Which of these 10 crystals that contain bismuth reaches a minimum direct gap of 0.6 eV within 0.1 eV? Running them in turn with HSE06 in the unnamed code.

The table lists the formation energy for each candidate. These values come from earlier calculations.

```
candidate             formation energy (eV/atom)
Ca2ScBiO6 (R-3)                          -2.4681
Ba2TaBiO6 (Fm-3m)                        -2.5587
Sr2ScBiO6 (R-3)                          -2.4806
InBi2BrO4 (P4/mmm)                       -1.2786
Bi4TeSO4 (Cmmm)                          -0.8303
Ba2SrCaLi4Bi4 (C2/m)                     -0.9723
YBiSeO2 (Cmcm)                           -2.0793
BiVO4 (I4_1/amd)                         -1.9756
SrAgBiSe3 (P2_1/m)                       -0.9384
ZnBiAsSe (R3m)                           -0.3325
```

Among crystals that contain bismuth, earlier results link a higher formation energy to a smaller minimum direct gap in most cases. The choice follows this.

Run 1 is Sr2ScBiO6. Its minimum direct gap comes out at 4.0 eV.

Too high. Next comes ZnBiAsSe, whose formation energy is higher at -0.3325 eV/atom. Its result is 0.6 eV.

That matches the target of 0.6 eV. This is the crystal we looked for.